## Finding the pressure that gives InCuSe2 (I-42d) a chosen lattice parameter a

Our target is a lattice parameter a of 5.8517 Å for InCuSe2 (I-42d), with a tolerance of 0.0030 Å. The setting we vary is the pressure, and each run uses PBE in the unnamed plane-wave code. Only the settings 0, 0.5, 1 and 2 GPa can be used for runs.

A first run at 0 GPa yields 5.8687 Å. So far the result is too high, and pressure usually shortens the lattice parameters. The search therefore moves to 0.5 GPa, on the side that corrects this, and obtains 5.8505 Å. Since this is close enough to 5.8517 Å, within the tolerance, no further runs are needed. The search took two runs in total.